This exercise looks for a mean nearest-neighbour distance of 2.0595 Å, within 0.0300 Å, among 13 crystals of space group P-4m2. Candidates are run one after the other with LAK in VASP 6.6.1.

For guidance we use the mean atomic mass, which is known for all candidates:

\begin{tabular}{lr}
\hline
candidate & mean atomic mass (u) \\
\hline
NbAlO4 & 30.65 \\
In2SbAs & 106.58 \\
GaAs3N4 & 43.81 \\
TiCo3Ir3Mo & 112.16 \\
Na2MgS2 & 26.88 \\
ScInN2 & 46.95 \\
Ta5NbSb2 & 155.15 \\
GaInN2 & 53.14 \\
Zn2SeO & 56.43 \\
ScNbO4 & 33.64 \\
BeCdSe2 & 69.84 \\
In2AsN & 79.64 \\
ZnSiP2 & 38.85 \\
\hline
\end{tabular}

For crystals of space group P-4m2, earlier results link a higher mean atomic mass to a larger mean nearest-neighbour distance in most cases. The choice of candidates follows this rule. We start with GaAs3N4 and obtain a mean nearest-neighbour distance of 2.0087 Å. The result falls short of the target. We pick a crystal with a higher mean atomic mass, GaInN2 at 53.14 u, and obtain 2.0436 Å. This crystal is the one that was looked for, and the search ends.